### Finding the share of Si replaced by Ge that gives Si3SnO8 (Pmmm) a chosen lattice parameter b

At which share of Si replaced by Ge does the lattice parameter b of Si3SnO8 (Pmmm) come to 6.370 Å, within 0.010 Å? This is answered with PBEsol in VASP 6.6.1. The available runs are limited to 0, 33.3, 66.7 and 100 %.

A first run is made at 33.3 %. The result is 6.274 Å. This is too low. One run does not show which way to go. So a second run is made at 0 %. It gives 6.159 Å. By a linear estimate from the last two runs, the target lies at about 61 %. The next run is at 66.7 %, the closest setting. It gives 6.342 Å. The direction was right, but the step was too small. A run further on, at 100 %, gives 6.377 Å. With 6.377 Å at 100 %, the target of 6.370 Å is reached. Interpolation between the runs puts the exact value of 6.370 Å at about 93.3 %.